This search covers 10 crystals of three elements. The target is an elastic constant C44 of 31.5 GPa, within 4.0 GPa. r2SCAN calculations in the unnamed code are run for one candidate at a time. For each candidate, the mean nearest-neighbour distance is already available from earlier calculations. These values are collected in the following table.

```
candidate          mean nearest-neighbour distance (Å)
Al4Ni3Ag (P4/mmm)                                 2.50
ThNCl (P4/nmm)                                    2.64
Ac2ZnGe (Heusler)                                 3.38
Al2CuIr (P4/mmm)                                  2.57
ThGeO4 (I4_1/amd)                                 1.86
InAg2Au (P-3m1)                                   2.89
HfNbC2 (I4_1/amd)                                 2.28
ZrTiAg (P4/nmm)                                   2.86
GaBP2 (R3m)                                       2.08
Al2NiRu (P4/mmm)                                  2.54
```

The choice of candidates follows a trend seen in earlier results for crystals of three elements. In these, a larger mean nearest-neighbour distance usually comes with a lower elastic constant C44.

We start with Al2CuIr. The calculation gives 124.9 GPa.

The target is lower than this result. A candidate with a larger mean nearest-neighbour distance is therefore chosen. Ac2ZnGe, at 3.38 Å, gives 26.2 GPa.

This is too low. A crystal with a smaller mean nearest-neighbour distance is next: InAg2Au, with 2.89 Å. It gives 27.6 GPa.

The tolerance is met by this crystal. The search took three runs in total.